The aim is to find the thickness of a film with (001) faces that brings the density of states near the Fermi level of WSi2 (I4/mmm) to 0.631 states/eV per atom, within a tolerance of 0.040 states/eV per atom. The calculations are carried out with PBEsol in GPAW. The accessible settings are limited to 3.9, 7.8, 11.7 and 15.6 Å, and the answer is therefore confined to these values.

At 15.6 Å, the result was 0.381 states/eV per atom. Because the first run was made at the extreme setting and its result was too low, the search can proceed in one direction only. The run at 11.7 Å followed and gave 0.511 states/eV per atom.

The target was approached but not reached. The next run was therefore made further along, at 7.8 Å, and it gave 0.623 states/eV per atom. The target is thus met within the tolerance, and the search concludes.